I look for the biaxial strain in the (0001) plane at which the mean nearest-neighbour distance of Al4Se3S (P3m1) comes to 2.4361 Å, within 0.0010 Å, using PBE+D3(BJ) in GPAW 26.7.0. Only the settings -0.8, 0, +0.8 and +1.6 % can be calculated here.

My first run is at 0 % and yields 2.4192 Å. The last result was too low. Since stretching a crystal usually moves its atoms apart, the target lies toward +1.6 %, and that run gave 2.4358 Å. This is within the tolerance, so I stopped after two runs.